Matching a required density of Cs2O (R-3m) through the pressure

For Cs2O (R-3m), the pressure was varied to bring the density to 5.52 g/cm³, within 0.06 g/cm³. Each run was an r2SCAN calculation in VASP. Calculations could be done only for the settings 0, 2, 4 and 6 GPa, and no values between or beyond these were available.

At 0 GPa, the first calculation gave 4.54 g/cm³. At this point the value was too low. From physics, pressure raises the density. Following this, 2 GPa was run next and gave 5.16 g/cm³. A straight line through the last two runs reached the target at about 3.2 GPa. The nearest available setting was 4 GPa, which gave 5.51 g/cm³. The result was within the tolerance, and the search ended here after three runs.